# Search over strain along [11-20] under uniaxial stress for a target minimum direct gap of WMoTe2SeS (P3m1)

Calculations (LDA, SIESTA 5.4.2) are used to find at which strain along [11-20] under uniaxial stress the minimum direct gap of WMoTe2SeS (P3m1) equals 0.81 eV, to within 0.01 eV. The calculations used structures previously relaxed with rev-vdW-DF2. Calculations can be carried out at -1.6, -0.8, 0, +0.8 and +1.6 % and at no other settings.

The search begins at 0 %, which gives 0.88 eV. This is too high. The direction is not known from one run, so a second run is made at -1.6 %. It gives 0.94 eV. The linear estimate is about +1.87 %. Nearest setting: +1.6 %. Result: 0.82 eV. The value is within the tolerance, and the search was stopped here, after three runs.